Calculations with VASP at the PBE level were carried out candidate by candidate to find which of 11 crystals that contain potassium has an effective electron mass of 0.519 mₑ within 0.020 mₑ.

The following table collects the band gaps of the candidates, which are known from earlier calculations.

| candidate | band gap (eV) |
|---|---|
| K8Ag2Au2BiSb3 (Cm) | 1.076 |
| Cs2KScH6 (Fm-3m) | 2.844 |
| KYTaBiO6 (P4mm) | 1.776 |
| K2CuBiCl6 (Fm-3m) | 0.931 |
| KSrCO3F (P-6m2) | 4.083 |
| KH3F4 (R-3c) | 7.291 |
| KScPBr (R3m) | 2.120 |
| KCaCO3F (P-6m2) | 4.350 |
| KMgCO3F (P-6m2) | 3.552 |
| KTaAg2S4 (I-42m) | 1.256 |
| K3BiSbCl9 (P3m1) | 2.684 |

Earlier results for crystals that contain potassium show that those with a larger band gap mostly have a larger effective electron mass. This guides the choice among the candidates.

We began with KH3F4, whose effective electron mass comes out as 0.609 mₑ. As the result is too high, KCaCO3F was taken next because of its smaller band gap, 4.350 eV, and it gives 0.611 mₑ. The value for KCaCO3F departs further from the target, against the expected trend, so the band gap is evidently not the only factor. Being too high, this led us to a candidate with a smaller band gap, namely KMgCO3F (3.552 eV), for which the calculation gives 0.531 mₑ. The search therefore ends with this crystal, which is the one that was sought.